Search over pressure for a target maximum zone-centre phonon frequency without LO shift in AlN (wurtzite)

This search looks for the pressure at which AlN (wurtzite) has a maximum zone-centre phonon frequency without LO shift of 752.7 cm⁻¹, within 4.0 cm⁻¹. Each run uses PBEsol in VASP. Runs are available only at 0, 5, 10, 15 and 20 GPa.

Starting at 0 GPa, the calculation gives 715.3 cm⁻¹. The starting setting was the most extreme one available. Its value fell short of the target. Settings on the far side do not exist, so the search moved the other way. With 5 GPa, the value is 734.5 cm⁻¹. A straight line through the last two runs reaches the target at about 9.7 GPa. The nearest available setting is 10 GPa. It gives 752.8 cm⁻¹. No further runs are needed. The tolerance is met.